# The maximum atomic spin moment of films that contain tellurium and the choice of a candidate

This search covers 9 films that contain tellurium. The target is a maximum atomic spin moment of 3.791 μB, within 0.070 μB, calculated with PBEsol in GPAW for one candidate at a time.

For each candidate, previous calculations provide the mean nearest-neighbour distance, as shown below.

| candidate | crystal structure | film | mean nearest-neighbour distance (Å) |
|---|---|---|---|
| CrTe(10-10) | NiAs type | 3.5 Å | 2.75 |
| Mn3P2Te(100) | – | 8 Å, Te at the surface | 2.34 |
| FeTe2(010) | Pnnm | 9.2 Å | 2.50 |
| MnTeS(100) | Pca2_1 | 5.9 Å | 2.35 |
| Mn3Zn2Te5(110) | – | 10 Å, Zn at the surface | 2.76 |
| Fe3TeSe2(10-10) | – | 10 Å, Te at the surface | 2.47 |
| ZnCrTe2(11-20) | R-3m | 5.9 Å | 2.73 |
| CrCdTeS(11-20) | P3m1 | 3.8 Å | 2.53 |
| Mn3Cd2Te5(110) | – | 10 Å, Cd at the surface | 2.76 |

The choice is guided by earlier results for films that contain tellurium: in these, a larger mean nearest-neighbour distance mostly accompanies a larger maximum atomic spin moment.

The search begins with CrTe(10-10). Its maximum atomic spin moment is calculated as 3.397 μB.

This is too low, so a crystal with a larger mean nearest-neighbour distance is taken next: Mn3Zn2Te5(110), whose mean nearest-neighbour distance is 2.76 Å. It gives 3.754 μB.

With the target at 3.791 μB, this result is close enough, and the search concludes with this crystal.